# Finding the strain along [110] under uniaxial stress that gives GaIn7Sb8 (P-4m2) a target volume per atom

Which strain along [110] under uniaxial stress gives GaIn7Sb8 (P-4m2) a volume per atom of 33.640 Å³, within 0.020 Å³? We address this with PET-MAD-S 1.6+D3(BJ) calculations in UPET 0.3.1. Calculations are available only at -1.6, -0.8, 0, +0.8 and +1.6 %.

We start at +1.6 %. This gives 33.812 Å³.

The current result is too high. It is known that stretching a crystal usually gives it more volume. This points to 0 %, which yields 33.650 Å³.

The target, 33.640 Å³, is thus met within the tolerance. In total the search took two runs.